Out of 10 crystals of space group P-3m1, which one has a maximum zone-centre phonon frequency without LO shift of 574.95 cm⁻¹, to within 10.00 cm⁻¹? I calculated the candidates one by one with SevenNet-0 in SevenNet 0.13.0. Earlier calculations give the bulk modulus for every candidate, listed below.

```
candidate  bulk modulus (GPa)
IrRu6                     294
AlInCu2O4                 139
Hf2VCN2                   286
VMo2N3                    368
ZrAlMo4N6                 342
TaMoN2                    365
NbCr2C3                   306
Nb4CN3                    285
Na5LiF6                    50
Ta2NbC3                   305
```

Earlier results show that, for crystals of space group P-3m1, those with a higher bulk modulus mostly have a higher maximum zone-centre phonon frequency without LO shift. The choice of candidates follows this. For the first calculation I took IrRu6. The result is 244.10 cm⁻¹. Too low, so the next choice is VMo2N3, whose bulk modulus is higher at 368 GPa. The result is 691.03 cm⁻¹. From a straight line through the two most recent results, the target should sit at a bulk modulus of about 349 GPa. The best match left is ZrAlMo4N6 at 342 GPa, giving 782.22 cm⁻¹. Against the trend, ZrAlMo4N6 ends up further from the target. That means the bulk modulus does not account for everything. Since the result is too high, I moved to a crystal with a lower bulk modulus, namely Ta2NbC3 (305 GPa), which gives 580.42 cm⁻¹. This crystal matches the target within tolerance, which ends the search.